## Matching a target density in ScInN2 (R-3m) by varying the strain along [0001] under uniaxial stress

For ScInN2 (R-3m), a density of 6.38 g/cm³ is wanted, within 0.01 g/cm³. The strain along [0001] under uniaxial stress that gives it is found from r2SCAN calculations in the unnamed plane-wave code. The runs are limited to -1.5, 0, +1.5 and +3 %.

The first run is made at 0 %. It gives 6.50 g/cm³. +3 % is chosen next. The reason is that the current value is too high and stretching a crystal usually lowers its density. The run at +3 % gives 6.38 g/cm³. With this, the tolerance is met after two runs. No further runs are made.